## Searching crystals of space group P2 for a wanted band gap

Goal: a band gap of 3.5 eV, within 0.1 eV, among 14 crystals of space group P2. The band gap comes from r2SCAN calculations in VASP, one candidate at a time. For each candidate, the table below lists the mean nearest-neighbour distance from earlier calculations.

| candidate | mean nearest-neighbour distance (Å) |
|---|---|
| SiSn3O8 | 1.897 |
| SiGePbO6 | 1.702 |
| ZrHfCoNi3Si4 | 2.369 |
| MgZnMo2O8 | 1.856 |
| ZnCd5SeS5 | 2.473 |
| TiTaWSi6 | 2.531 |
| HfTiSi2Ge2 | 2.597 |
| HfGe2SnO8 | 1.916 |
| ZrVSi4 | 2.537 |
| ZnCdW2Se8 | 2.501 |
| ZrHfTiSiO8 | 1.879 |
| Hf2TiGeO8 | 1.928 |
| V2GaInO8 | 1.826 |
| ZrHfSiGeO8 | 1.783 |

For crystals of space group P2, those whose mean nearest-neighbour distance is larger have mostly had a band gap that is smaller, according to earlier results. That guides which candidate comes next. I start with ZrHfSiGeO8, which gives 4.7 eV. Above target. The next choice is Hf2TiGeO8, with a larger mean nearest-neighbour distance of 1.928 Å, giving 3.5 eV. The search is complete after two runs, since this crystal is the one that was looked for.